# Finding the share of Sn replaced by Ge that gives MgSn3O4 (P2_1/m) a chosen lattice parameter c

At what share of Sn replaced by Ge does the lattice parameter c of MgSn3O4 (P2_1/m) reach 12.81 Å, to within 0.07 Å? We answer this with PBEsol calculations in VASP. Calculations are available only at 0, 16.7, 50, 83.3 and 100 %, so the answer has to be one of these settings.

We begin at 100 % and obtain 12.62 Å.
Starting from the end of the range gave a value that was too low. That leaves settings on one side only. With 83.3 % the result is 12.79 Å.
Since this is within the tolerance of the target value, the search is complete after two runs.